At which thickness of a hydrogen-capped film with (110) faces does the electron affinity of Sn (diamond) come to 3.75 eV, within a tolerance of 0.03 eV? Calculations with LDA, carried out in CP2K 2026.2, are used to answer this. Runs were possible at 4.7, 7.1, 9.5 and 11.8 Å only, and the discussion below is confined to these settings.

As a starting point, the calculation at 9.5 Å gives 3.84 eV. Because the value is too high and one run does not show which way to move, a second setting, 11.8 Å, is tried. The result there is 3.99 eV. Since the change went the wrong way, the setting is moved to the opposite side, to 7.1 Å. The result there is 3.74 eV. At 7.1 Å, the calculation gives 3.74 eV, which satisfies the target of 3.75 eV. In total, three runs were required.